A crystal is sought among 11 crystals that contain magnesium whose formation energy lies within 0.070 eV/atom of -2.454 eV/atom. The candidates are calculated in turn with MACE-MPA-0, run in MACE 0.3.16. Earlier calculations have already determined the volume per atom of each candidate. These values are listed here.

```
candidate	volume per atom (Å³)
Mg2ZnCu3 (R-3m)	15.0
Mg6ZnGeSe8 (C2/m)	21.0
MgZn3Se4 (Pm)	24.6
MgZn3O4 (Pmm2)	12.4
MgZn7S8 (P3m1)	20.6
MgZnCd2Se2S2 (P3m1)	25.9
MgGeSb2 (R3m)	32.8
MgZn2CdSe4 (P3m1)	26.2
Li2MgSi2O6 (R-3)	10.7
MgZn6O7 (R3m)	12.4
MgCoAgSb (Pmn2_1)	17.5
```

For crystals that contain magnesium, earlier results indicate that a larger volume per atom mostly goes with a higher formation energy. The search uses this relation.

We start with Mg6ZnGeSe8, which gives -0.999 eV/atom.

The result is above the target. The next candidate should have a smaller volume per atom, and Li2MgSi2O6 (volume per atom 10.7 Å³) gives -2.499 eV/atom.

With a result this close to -2.454 eV/atom, this crystal is the one looked for, and the search is complete.